This section describes a search among 10 crystals that contain hafnium for one whose density of states near the Fermi level equals 1.057 states/eV per atom, within 0.030 states/eV per atom. Each candidate is calculated individually with vdW-DF-cx in SIESTA. All calculations were performed on structures that had been relaxed beforehand with PBEsol. For all candidates, the mean atomic mass is available in advance. The values are as follows.

| candidate | structure | mean atomic mass (u) |
|---|---|---|
| HfTiCN | R3m | 63 |
| ZrHfSi2 | Pmmm | 81 |
| HfTiC | R3m | 79 |
| HfGa | WC type | 124 |
| ZrHf2CN2 | P3m1 | 81 |
| HfNbPb2O6 | R3m | 78 |
| HfTaSi2 | P2_1/m | 104 |
| ZrHfN2 | I4_1/amd | 74 |
| HfAl | WC type | 103 |
| KLaHfRuO6 | F-43m | 55 |

Previous calculations on crystals that contain hafnium show a tendency for the density of states near the Fermi level to be higher when the mean atomic mass is higher. This tendency informs the choice of the next candidate.

The first candidate is ZrHfN2, whose density of states near the Fermi level comes out as 0.292 states/eV per atom.

Being below the target, this result points to a crystal with a higher mean atomic mass. HfGa, whose mean atomic mass is 124 u, gives 1.048 states/eV per atom.

This crystal is therefore the one sought, and the search ends after two runs.